# A crystal with a set elastic constant C12 among crystals of space group Pm-3m

Goal: find among 10 crystals of space group Pm-3m one with an elastic constant C12 of 105 GPa within 4 GPa. Candidates are calculated one after another using PBEsol in the unnamed code. The volume per atom of each candidate is known from earlier calculations. The table below lists them.

```
candidate,volume per atom (Å³)
Mg3SnO,16.44
Nb4C3N,10.89
NbSi3N4,9.81
Ca3TaO4,12.27
Sr3SnO,26.40
Zr4C3N,12.49
Ca3SnO,21.77
MgHf3N4,11.14
HfNb3CN3,10.85
GaCu3N,12.01
```

Known trend for crystals of space group Pm-3m: as volume per atom rises, elastic constant C12 mostly falls. The choice of candidates follows this.

Starting candidate: HfNb3CN3, with 144 GPa.

Too high. So the next pick has a larger volume per atom. Zr4C3N, with 12.49 Å³, gives 106 GPa.

The target was 105 GPa. This crystal meets it. No further candidates are needed.